**Finding a crystal with a chosen mean nearest-neighbour distance among crystals that contain copper**

The question is which of 12 crystals that contain copper has a mean nearest-neighbour distance of 2.45 Å, to within 0.03 Å. To answer it, we calculate the mean nearest-neighbour distance candidate by candidate, using SevenNet-0 in SevenNet.

The table below lists the mean atomic mass of each candidate, which we already know.

```
candidate            mean atomic mass (u)
CoNiCu4Ag2 (P4/nmm)                    73
Cu2AgRu (P3m1)                         84
TiNbCu4 (F-43m)                        66
CuGeP2 (Ama2)                          50
CuBiO3 (R-3c)                          64
Co3Ni4Cu (P2/m)                        59
Al2Cu9Ru (P-3m1)                       61
Li2Cu2TeO6 (C2/m)                      33
ZnCu (Pmma)                            64
AlCuPd2 (Pmma)                         76
Zr2Cu3Ag (P3m1)                        80
Hf2Cu3 (P4/nmm)                       110
```

Here is a helpful pattern from earlier results: among crystals that contain copper, the mean atomic mass and the mean nearest-neighbour distance mostly rise together. So we let the mean atomic mass guide our choice.

1. The first candidate is Al2Cu9Ru, which gives 2.50 Å.
2. We are above the target, which points to a lower mean atomic mass. The next candidate is Co3Ni4Cu, with a mean atomic mass of 59 u, and it gives 2.47 Å.

This crystal meets the target of 2.45 Å, so no more candidates need to be checked. In total the search took two runs.